I search for the strain along [010] under uniaxial stress that brings the static permittivity of Ba2LaNbO6 (C2/m) to 45 ± 1, calculating with r2SCAN in the unnamed code. I can run calculations only at the following settings: -1, 0, +1 and +2 %.

At 0 %, the result is 48.

The value is above the target. To find the direction, I run a second point at -1 %, which gives 45.

The value is close enough to 45, so I end the search after two runs.